This search addresses the pressure at which Ti5TlSe8 (C2/m) attains a density of 6.22 g/cm³ (tolerance 0.02 g/cm³), using the unnamed plane-wave code at the PBE level. Only the settings 0, 1, 2 and 3 GPa were accessible to the calculations.

An initial run at 0 GPa yields 5.91 g/cm³. The value obtained so far was too low. Since pressure raises the density, the search was moved to 1 GPa, where 6.02 g/cm³ was obtained. The target is estimated at roughly 2.8 GPa by a straight line through the last two points. The calculation is performed at the nearest available setting, 3 GPa, giving 6.22 g/cm³. The target of 6.22 g/cm³ is thus met within the tolerance, and no further runs were required.